It was to be found which of 10 crystals that contain tin reaches a density of 4.09 g/cm³, within 0.08 g/cm³. For this, the candidates were calculated one at a time with r2SCAN+D3(BJ), using VASP.

Known values of the mean atomic mass for all candidates are listed below.

| candidate | structure | mean atomic mass (u) |
|---|---|---|
| HfSnTe2S2 | P2/m | 103 |
| MgSnTeSe | P-6m2 | 87 |
| Sn4Te3SeS4 | Pm | 89 |
| Sn2Te3S | Cm | 109 |
| ZnSn7O8 | Pmm2 | 64 |
| ZrSn3S8 | P-3m1 | 59 |
| TiSn2Se3S3 | P3m1 | 69 |
| ZrSnS4 | P2/m | 56 |
| HfSnS4 | P-3m1 | 71 |
| HgSnTeSe | P-6m2 | 131 |

Among crystals that contain tin, earlier results indicate that the density is mostly higher where the mean atomic mass is higher. This served as a guide in the search.

For HfSnS4, the first candidate, the density came out as 5.22 g/cm³.

To bring the result down, ZrSnS4 was taken next, as its mean atomic mass of 56 u is lower. It gave 4.07 g/cm³.

With this value the target of 4.09 g/cm³ is reached within the tolerance, and this crystal was taken as the answer after two runs.